Finding the biaxial strain in the (10-10) plane that gives WSi2 (P6_222) the density I want

The question is at which biaxial strain in the (10-10) plane the density of WSi2 (P6_222) reaches 9.87 g/cm³, within 0.02 g/cm³, and PET-OMAD-S calculations in UPET 0.3.1 are used to find it. Keep in mind that the available settings are limited to 0, +0.75, +1.5 and +2.25 %.

The first run, at 0 %, gives 9.97 g/cm³. At this point the result is too high. We know that stretching a crystal usually lowers its density, so the search moves to +1.5 %, and that run gives 9.76 g/cm³. Drawing a straight line through the two most recent points puts the target near +0.71 %, so the next run is at +0.75 %, the closest setting available, and it yields 9.86 g/cm³. This is close enough to 9.87 g/cm³: +0.75 % gives 9.86 g/cm³, found in three runs.